Using VASP 6.6.1 and LAK, the maximum atomic spin moment is calculated for candidates from a set of 12 crystals of space group Cmmm, one at a time, until a value within 0.06 μB of 2.77 μB is found. Prior to these calculations, all structures were relaxed with PBE. Values of density of states near the Fermi level for all candidates are available from earlier calculations and are given in the table.

| candidate | DOS within 0.2 eV of the Fermi level (states/eV per atom) |
|---|---|
| Fe5Ni3 | 0.567 |
| FeNiPdPt | 0.690 |
| VWO4 | 0.268 |
| NbVO4 | 0.359 |
| Fe2NiPt | 0.587 |
| MnWO4 | 0.233 |
| Fe4Co3Pt | 0.630 |
| Fe5Co3 | 0.368 |
| FeRu | 0.567 |
| FeNi2 | 0.655 |
| NbRuO4 | 0.340 |
| MnCrO4 | 0.204 |

For crystals of space group Cmmm, earlier results indicate that density of states near the Fermi level and maximum atomic spin moment mostly rise together: a higher density of states near the Fermi level goes with a larger maximum atomic spin moment. This relation is used to select candidates.

1. The search begins with NbVO4, which gives 1.74 μB.
2. Below target. Selecting a higher density of states near the Fermi level: Fe2NiPt, density of states near the Fermi level 0.587 states/eV per atom, result 3.17 μB.
3. Above target. Selecting a lower density of states near the Fermi level: Fe5Ni3, density of states near the Fermi level 0.567 states/eV per atom, result 3.04 μB.
4. To lower the result, Fe5Co3 is chosen, whose density of states near the Fermi level is lower (0.368 states/eV per atom). Its value is 2.90 μB.

The search ends here without a candidate. According to the rule that guided it and the values computed so far, the wanted crystal would have a density of states near the Fermi level from 0.359 states/eV per atom to 0.368 states/eV per atom, and none of the candidates not yet computed lies in that interval. Of the crystals computed, Fe5Co3 came closest, at 2.90 μB.